A search among crystals that contain scandium for a given elastic constant C11

To find a crystal among 13 crystals that contain scandium whose elastic constant C11 equals 83 GPa within 10 GPa, we calculated the elastic constant C11 candidate by candidate using SevenNet-l3i5 in SevenNet 0.13.0.

Earlier calculations provide the formation energy for each candidate, and these values are collected in the following table.

| candidate | structure | formation energy (eV/atom) |
|---|---|---|
| CuScO2 | R-3m | -2.375 |
| Sc3In2N5 | I4/mmm | -1.047 |
| ScVSi2S2 | P4mm | -0.847 |
| Sc2Ti2O7 | Fd-3m | -3.176 |
| Ba2ScZrO6 | Fm-3m | -3.027 |
| Y2ScAlO6 | R-3 | -3.357 |
| YSc2AlO6 | P-6m2 | -3.200 |
| ScAl5N6 | R3 | -1.463 |
| ScInCu2O4 | P-3m1 | -1.756 |
| Sc2AlBiO6 | R3 | -2.756 |
| Sr2Sc2As2C | P-6m2 | -0.554 |
| Ca2Sc2As2C | P-6m2 | -0.654 |
| Sc6AsN5 | P31m | -1.544 |

Earlier results for crystals that contain scandium link a higher formation energy to a lower elastic constant C11 in most cases, and this tendency served as a guide in choosing among them.

1. The search started with ScInCu2O4, whose elastic constant C11 comes out as 163 GPa.
2. The value exceeds the target, and we therefore selected ScVSi2S2, whose formation energy of -0.847 eV/atom is higher. Its calculation gives 169 GPa.
3. Contrary to the rule of thumb, the result for ScVSi2S2 moved away from the target, indicating that the formation energy is not the sole factor, and the search continued with the remaining candidates. As the value lies above the target, the search continued with Sr2Sc2As2C, which has a higher formation energy of -0.554 eV/atom and gives 86 GPa.

This crystal is therefore the one sought, and the search ended after three runs.